Among 16 point defects in crystals that contain silicon, which has a change in volume per atom of -1.31 %? We accept a deviation of 0.20 %. The change in volume per atom comes from r2SCAN+D4 calculations in the unnamed code, one candidate at a time.

The distance to the site's neighbours of every candidate is known from earlier calculations. The table lists them.

| candidate | crystal structure | defect | mean distance to neighbours (Å) |
|---|---|---|---|
| ZnAg2SiTe4 | I-4 | Ga-doped, cell of 40 atoms | 2.62 |
| ZnCu2SiSe4 | Pmn2_1 | 12.5% Cd | 2.63 |
| Ca3SiO | Imma | P-doped, cell of 30 atoms | 2.59 |
| ZnCdSi2P4 | I-4 | Ga-doped, cell of 40 atoms | 2.39 |
| BaSi2 | Pnma | 6.25% Cl | 3.14 |
| SiSe2 | Ibam | Bi-doped, cell of 48 atoms | 2.81 |
| SiS2 | I-42d | In-doped, cell of 48 atoms | 2.45 |
| InCuSiSe4 | I-4 | Ga-doped, cell of 35 atoms | 2.41 |
| SiC | C2/m | B-doped, cell of 72 atoms | 1.76 |
| ZnAg2SiS4 | Pc | Cd-doped, cell of 32 atoms | 2.51 |
| MgSiP2 | I-42d | Sb-doped, cell of 64 atoms | 2.53 |
| Ca2SiO4 | I4/mmm | 2.78% Se | 2.20 |
| CdCuAgSiTe4 | I-4 | Bi-doped, cell of 40 atoms | 2.95 |
| SiN2 | Pa-3 | B-doped, cell of 48 atoms | 1.85 |
| ZnSiO3 | Ibam | Mg-doped, cell of 40 atoms | 1.92 |
| SiO2 | P4_12_12 | C-doped, cell of 48 atoms | 1.39 |

A guide for point defects in crystals that contain silicon: when the distance to the site's neighbours is larger, the change in volume per atom is mostly larger. Earlier results show this.

We start with C-doped SiO2, which gives -4.91 %. This lies below the target. We move to a larger distance to the site's neighbours and pick B-doped SiN2 (1.85 Å). It gives -0.95 %. A linear estimate from the last two points gives a distance to the site's neighbours of about 1.81 Å. Of those left, B-doped SiC comes nearest, with 1.76 Å. It gives -1.21 %. This is the crystal we looked for.